# Locating the target maximum atomic spin moment in a screen of crystals of space group Imm2 that contain nitrogen

Goal: find which of 13 crystals of space group Imm2 that contain nitrogen has a maximum atomic spin moment of 2.02 μB, within 0.07 μB. Candidates are calculated one at a time with PBEsol in Quantum ESPRESSO.

The density of states near the Fermi level of each candidate is known from earlier calculations:

```
candidate,DOS within 0.2 eV of the Fermi level (states/eV per atom)
HfTiCrN3,0.349
Nb2CrCN2,0.458
HfVN2,0.553
ZrVN2,0.606
TaNbCrN3,0.565
ZrNbVN3,0.535
CrW2CN2,0.474
CrMo2CN2,0.551
NbCrWN3,0.418
Ta2CrCN2,0.396
ZrNbCrN3,0.455
V4Co4N,1.164
V4Mn4N,0.978
```

In earlier results for crystals of space group Imm2 that contain nitrogen, the maximum atomic spin moment is mostly smaller where the density of states near the Fermi level is higher. This is used to pick candidates.

We start with NbCrWN3. Its maximum atomic spin moment comes out as 2.21 μB. This is too high, so next is a crystal with a higher density of states near the Fermi level: CrW2CN2, with 0.474 states/eV per atom. It gives 2.00 μB. This crystal is therefore the one looked for. Search complete after two runs.